### Screening crystals of space group P-4m2 for a target minimum direct gap

The goal is a crystal with a minimum direct gap of 2.20 eV, within 0.10 eV, from a pool of 12 crystals of space group P-4m2. Calculations with r2SCAN, run in the unnamed plane-wave code, check the candidates one by one. The table shows the volume per atom for every candidate, taken from earlier calculations.

```
candidate,volume per atom (Å³)
Y2O3,15.643
YGaN2,14.616
Al3CuP2S2,19.442
GaInAs2,25.526
GaInP2,22.901
LaTaO4,12.532
Al2GaBiSb4,32.489
ZrTiO4,10.575
CuInS2,21.216
HfSi3O8,19.684
YTaO4,11.390
TiSiC2,11.739
```

A pattern from earlier results for crystals of space group P-4m2 helps here: those whose volume per atom is larger mostly have a minimum direct gap that is smaller. The search starts with Al3CuP2S2, whose minimum direct gap turns out to be 1.52 eV. The result lies below the target. We move to a crystal with a smaller volume per atom, YGaN2 (14.616 Å³), and get 2.14 eV. This is the crystal the search was looking for, found after two runs.